I need the strain along [001] under uniaxial stress at which Mo3Sb7 (Im-3m) has a mean nearest-neighbour distance of 2.8246 Å, with a tolerance of 0.0009 Å. To find it I ran PET-OMat-S calculations in UPET at several settings. Only the following settings can be run: -2, -1, 0, +1 and +2 %.

The first run, at +1 %, gives 2.8414 Å. It is known that stretching a crystal usually moves its atoms apart. The value I have is too high, so I stepped to −1 % on the appropriate side and obtained 2.8324 Å. From the last two runs, a linear estimate points to about −2.7 %, so I chose −2 % as the nearest available setting. It gives 2.8246 Å. The result is within tolerance of the target, so no further runs are needed. Total: three runs.